At which pressure does the lattice parameter c of Co3IrSi3Ge (R3) reach 8.0176 Å, within 0.0030 Å? Calculations with SevenNet-l3i5 in SevenNet 0.13.0 are used to find out. Runs can be performed at 0, 1.5, 3, 4.5 and 6 GPa and at no other settings.

The search begins at 0 GPa, which gives 8.0335 Å.

So far the result is too high. It is known that pressure usually shortens the lattice parameters. The search therefore moves to 1.5 GPa, which gives 8.0161 Å.

With the target at 8.0176 Å, the result falls within the tolerance. The search therefore stops.